We want the strain along [0001] under uniaxial stress at which the mean nearest-neighbour distance of TaVC2 (R-3m) reaches 2.1557 Å, within 0.0004 Å, and we find it with PBE calculations in GPAW. The runs are limited to 0, +0.75, +1.5 and +2.25 %, and nothing in between.

We begin with 0 %, which gives 2.1528 Å. Right now we are too low. Here the physics helps: stretching a crystal usually moves its atoms apart. That points us to +1.5 %, which gives 2.1586 Å. A straight line through the last two runs hits the target at about +0.75 %. The nearest setting we can use is +0.75 %, and it gives 2.1557 Å. That falls inside the tolerance around the target, and we are done after three runs.